The question for this part of the work was which of 8 crystals that contain gold reaches a maximum atomic spin moment of 3.11 μB, within 0.10 μB. We answered it with WC calculations in SIESTA, one candidate after another. Earlier calculations have already given the mean nearest-neighbour distance for every candidate, and these values are collected in the following table.

| candidate | mean nearest-neighbour distance (Å) |
|---|---|
| In2Co2NiAu (P3m1) | 2.6347 |
| NiAuO2 (R-3m) | 1.9772 |
| FeAu3 (Cu3Au type) | 2.8399 |
| TiAu (CsCl type) | 2.7934 |
| Fe3Au (Cu3Au type) | 2.6385 |
| Mn3Zn4Au (Cmmm) | 2.6207 |
| MnAu (CsCl type) | 2.7513 |
| Ni3Au (Cu3Au type) | 2.5783 |

Since earlier work on crystals that contain gold found that a larger mean nearest-neighbour distance usually accompanies a larger maximum atomic spin moment, the candidates were chosen with this in mind. A first calculation, for In2Co2NiAu, yielded a maximum atomic spin moment of 0.98 μB. With the value below the target, we moved to TiAu, whose mean nearest-neighbour distance of 2.7934 Å is larger, and found 0.78 μB. The value for TiAu went the wrong way, contrary to the rule we had assumed, so other influences besides the mean nearest-neighbour distance must play a part. We kept searching. As that fell short of the target, FeAu3 followed, a crystal with a larger mean nearest-neighbour distance (2.8399 Å), and it gave 3.17 μB. The search therefore stopped with this crystal as the one being looked for.